### The minimum direct gap across crystals that contain carbon and the search for a target value

Using PW91 in FLEUR, we calculate the minimum direct gap of 10 crystals that contain carbon one by one until one reaches 1.016 eV within 0.100 eV. A relaxation with PBE precedes these calculations and fixes the structures.

The known mean atomic mass of all candidates appears in the table below.

<table>
<tr><th>candidate</th><th>structure</th><th>mean atomic mass (u)</th></tr>
<tr><td>HfTiC2</td><td>R3m</td><td>62.6</td></tr>
<tr><td>SiC</td><td>wurtzite</td><td>20.0</td></tr>
<tr><td>TiSiC2</td><td>P3m1</td><td>25.0</td></tr>
<tr><td>SiC2</td><td>P3m1</td><td>17.4</td></tr>
<tr><td>HfSiC2</td><td>P3m1</td><td>57.6</td></tr>
<tr><td>SiC</td><td>P6_3mc</td><td>20.0</td></tr>
<tr><td>SiC</td><td>zinc blende</td><td>20.0</td></tr>
<tr><td>SiC</td><td>P3m1</td><td>20.0</td></tr>
<tr><td>Y3C2I</td><td>P-3m1</td><td>69.6</td></tr>
<tr><td>TiSiC2</td><td>R3m</td><td>25.0</td></tr>
</table>

Earlier work on crystals that contain carbon shows the minimum direct gap mostly falling as the mean atomic mass rises, so candidates with a higher mean atomic mass are expected to have a smaller minimum direct gap. The first candidate is SiC (P3m1), and its minimum direct gap comes out as 2.897 eV. Since the value lies above the target, we choose a higher mean atomic mass and calculate HfTiC2 (62.6 u), which gives 0.362 eV. From a linear estimate, the target lies at a mean atomic mass of about 51.6 u. Among the candidates left, HfSiC2 is closest with 57.6 u, giving 0.970 eV. This crystal is the one the search looks for, so it ends here.